At which strain along [0001] under uniaxial stress does the maximum zone-centre phonon frequency without LO shift of In3As2P (P3m1) reach 294.5 cm⁻¹, within 0.8 cm⁻¹? We answer this with PET-OMat-S calculations in UPET. We can only run the calculations at -2, -1, 0, +1 and +2 %.

The first run, at 0 %, gives 290.7 cm⁻¹. This is too low. One run does not show which way to go, so we try -2 %. It gives 298.0 cm⁻¹. From the last two runs, a straight line hits the target at roughly -1.0 %. At -1 %, the closest setting, the result is 294.6 cm⁻¹. The value is close enough. The search ends after three runs.